# Screening the density of states near the Fermi level of crystals that contain fluorine

Among 14 crystals that contain fluorine, we seek one whose density of states near the Fermi level is 0.833 states/eV per atom within 0.040 states/eV per atom, calculating candidates one by one with PBE in FLEUR. Each candidate comes with a known mean atomic mass, listed here.

| candidate | mean atomic mass (u) |
|---|---|
| Hg2AsF (R3m) | 124 |
| ZrTaF6 (Fm-3m) | 48 |
| K2CoAgF6 (Fm-3m) | 36 |
| V3C2F (P-4m2) | 33 |
| Ag2F (CdI2 type) | 78 |
| TlHF2 (P4/mmm) | 61 |
| CuSnPF (P4/mmm) | 58 |
| Cs2AuPtF6 (Fm-3m) | 77 |
| Zr2HF (P-4m2) | 51 |
| NiSnPF (P4/mmm) | 57 |
| RbKCo2F6 (Fm-3m) | 36 |
| RbKCu2F6 (Fm-3m) | 37 |
| Ti2HF (P-4m2) | 29 |
| Cr2HF (P-4m2) | 31 |

The choice is guided by earlier results for crystals that contain fluorine: in these, a higher mean atomic mass mostly comes with a lower density of states near the Fermi level.

The first candidate is Zr2HF, with a density of states near the Fermi level of 0.497 states/eV per atom. This is too low, so a crystal with a lower mean atomic mass is next: V3C2F, with 33 u. It gives 0.851 states/eV per atom. This crystal is the one sought, which ends the search after two runs.